Identifying a crystal with a given band gap among crystals that contain sulfur

The target is a band gap of 5.9 eV ± 0.1 eV. Among 16 crystals that contain sulfur, candidates are calculated one by one using r2SCANh (VASP). The calculations used structures relaxed at the PBE level.

The mean atomic mass of each candidate is known beforehand and listed below.

| candidate | structure | mean atomic mass (u) |
|---|---|---|
| CdHg4S5 | I-4m2 | 108 |
| Zn4SeS3 | Amm2 | 55 |
| MgPb2Se2S | P-3m1 | 105 |
| TiP2S6 | Fdd2 | 34 |
| In2S3 | Imm2 | 65 |
| MgSn2Se2S | P-3m1 | 75 |
| ScCuS2 | P3m1 | 43 |
| Pb2SeS | R-3m | 131 |
| HgSO4 | F-43m | 49 |
| Y4Sb2S3 | P-43m | 77 |
| ZnSO4 | F-43m | 27 |
| Zn3CdSeS3 | Amm2 | 60 |
| MgCd5Te3S3 | Pm | 89 |
| MgZnSeS | Pmm2 | 50 |
| ZnCd3SeS3 | Amm2 | 72 |
| Pb2SeS | C2/m | 131 |

Previous results for crystals that contain sulfur establish a tendency for the band gap to be smaller where the mean atomic mass is higher. The search makes use of this. Initial candidate: CdHg4S5, with 0.4 eV. The value falls short of the target. ZnSO4, whose mean atomic mass is lower at 27 u, is calculated next. It gives 5.9 eV. The crystal therefore matches the target of 5.9 eV within tolerance, after two runs.